Finding the biaxial strain in the (0001) plane that gives Al2PN (P3m1) the wanted density

Task: find the biaxial strain in the (0001) plane at which the density of Al2PN (P3m1) reaches 2.82 g/cm³, within 0.01 g/cm³. We answer this with PBEsol calculations in GPAW. You can run the calculation at -2, -1, 0, +1 and +2 %, but at no other setting.

The search starts at 0 %, with a result of 2.74 g/cm³. So far the result is too low. We use a known fact here: stretching a crystal usually lowers its density. This points to -2 %, which gives 2.82 g/cm³. This lies within the tolerance. The search took two runs.